## Searching among crystals with the cubic perovskite structure for a target minimum direct gap

Which of 11 crystals with the cubic perovskite structure has a minimum direct gap of 2.773 eV, within 0.100 eV, is settled here by calculating the candidates one after another with LDA in FLEUR. Structural relaxation had already been done with PBEsol, and the calculations use those structures. Each candidate's mean atomic mass is known in advance, as the following table shows.

\begin{tabular}{lr}
\hline
candidate & mean atomic mass (u) \\
\hline
LaScO3 & 46.4 \\
BaSnO3 & 60.8 \\
CsPbF3 & 79.4 \\
KMgF3 & 24.1 \\
KMgCl3 & 34.0 \\
LaAlO3 & 42.8 \\
KMgH3 & 13.3 \\
LaGaO3 & 51.3 \\
SrSnO3 & 50.9 \\
KSnF3 & 43.0 \\
KTaO3 & 53.6 \\
\hline
\end{tabular}

Among crystals with the cubic perovskite structure, a higher mean atomic mass has mostly gone with a smaller minimum direct gap in earlier results, and the choice of candidates follows this. With KMgCl3 as the first candidate, the result is 4.637 eV. To bring the value down, the next candidate is LaGaO3, whose mean atomic mass is higher at 51.3 u. The result is 3.579 eV. The last two results, joined by a straight line, point to a mean atomic mass of about 64.5 u. With 60.8 u, BaSnO3 comes closest of the remaining candidates. Its result is 1.146 eV. Drawing a straight line through the last two results places the target near a mean atomic mass of 54.4 u. The closest remaining candidate is KTaO3, with 53.6 u, which yields 2.679 eV. This crystal is therefore the one that was sought.